Target: a density of 4.23 g/cm³ ± 0.01 g/cm³ for ZrTiO4 (I-4m2). Setting varied: biaxial strain in the (001) plane. Method: PBE, run in SIESTA. Only the settings -1, 0, +1 and +2 % are available for runs.

Starting at 0 %, the result is 4.27 g/cm³. +2 % is chosen next, because the value is too high and stretching a crystal usually lowers its density. It gives 4.20 g/cm³.

A linear estimate from the last two runs gives about +1.1 %. The next run uses the nearest setting, +1 %, and gives 4.23 g/cm³. This matches the target of 4.23 g/cm³ within the tolerance, so the search ends after three runs.